## Matching a target mean nearest-neighbour distance in WMoSi4 (C2/m) through the thickness of a film with (100) faces

Using LDA in Quantum ESPRESSO, I searched for the thickness of a film with (100) faces at which WMoSi4 (C2/m) has a mean nearest-neighbour distance of 2.545 Å, within 0.003 Å. As for the grid, it covers 3.9, 7.8, 11.7 and 15.6 Å and nothing in between, since no other settings could be run.

First try: 11.7 Å, which gives 2.531 Å. To see which way to go from a value that is too low, a second run at 3.9 Å is needed. It gives 2.475 Å. Wrong direction. Going to the other side, at 15.6 Å, gives 2.544 Å. That is within tolerance of the target, so the search stops here.

For reference, this table lists every run from the steps above, in order.

| thickness (Å) | mean nearest-neighbour distance (Å) |
|---|---|
| 11.7 | 2.531 |
| 3.9 | 2.475 |
| 15.6 | 2.544 |